Calculations with MACE-MPA-0 in MACE 0.3.16 determine at which strain along [001] under uniaxial stress the mean nearest-neighbour distance of WMo (Cmmm) reaches 2.740 Å within 0.001 Å. Computations were restricted to 0, +0.5, +1 and +1.5 %.

A first run at +1.5 % gives 2.725 Å.

The first run used an extreme setting and gave a value below the target, so only settings on one side remain. The next is +0.5 %, which gives 2.735 Å.

From a straight line through the last two results, the target lies at about 0.00 %. We run at 0 %, the nearest setting available, and obtain 2.740 Å.

The result matches the target of 2.740 Å within tolerance, and no further runs are needed.